The question here is which biaxial strain in the (0001) plane gives TiSe2 (CdI2 type) a density of 5.75 g/cm³, to within 0.01 g/cm³. Calculations with PBE+D3(BJ), run in VASP, are used to answer it. The possible settings for a run are limited to -3.6, -2.4, -1.2 and 0 %, so the answer has to be found among these values.

Starting at 0 %, the result is 5.56 g/cm³. So far the result is too low. It is known that stretching a crystal usually lowers its density. The search therefore continues with -1.2 %, and the calculation returns 5.66 g/cm³. A straight line through the last two runs reaches the target at about -2.3 %. The nearest available setting is -2.4 %, which gives 5.75 g/cm³. The deviation from the target is now within the tolerance. The search therefore ends after three runs.